### Matching a chosen minimum direct gap within a set of crystals that contain aluminium

The question here is which of 10 crystals that contain aluminium has a minimum direct gap of 0.7 eV, within 0.1 eV. We calculate the minimum direct gap one candidate at a time, with PBEsol in Quantum ESPRESSO. Earlier calculations give the mean nearest-neighbour distance of all candidates, collected in the following table.

```
candidate	structure	mean nearest-neighbour distance (Å)
Al5GaAs6	P-4m2	2.4578
Sc2AlGaN4	R3m	2.1383
ScAlO3	R-3	1.9216
Sc2AlInN4	P-4m2	2.0368
Al2SeS	Pmn2_1	2.3672
AlIn5As2P4	P3m1	2.5144
AlGa5N6	P31m	1.9233
AlTlF4	P4/mmm	1.9836
AlGa3P4	P-43m	2.3562
NbAlO4	P-4m2	1.9011
```

Earlier results for crystals that contain aluminium show that those with a larger mean nearest-neighbour distance mostly have a smaller minimum direct gap. This guides which candidate to try next. The first candidate is Al2SeS, and its minimum direct gap comes out at 1.8 eV. Too high, so we pick a candidate with a larger mean nearest-neighbour distance. AlIn5As2P4 has 2.5144 Å and gives 0.4 eV. The last two results, joined by a straight line, point to a mean nearest-neighbour distance near 2.4829 Å. Running Al5GaAs6, whose mean nearest-neighbour distance of 2.4578 Å is the nearest among those left, gives 1.3 eV. This is where the search stops. Judging by the results and the guiding rule, a matching crystal would have a mean nearest-neighbour distance somewhere between 2.4578 Å and 2.5144 Å. Among the candidates not yet tried, none lies there. The closest result so far is 0.4 eV, for AlIn5As2P4.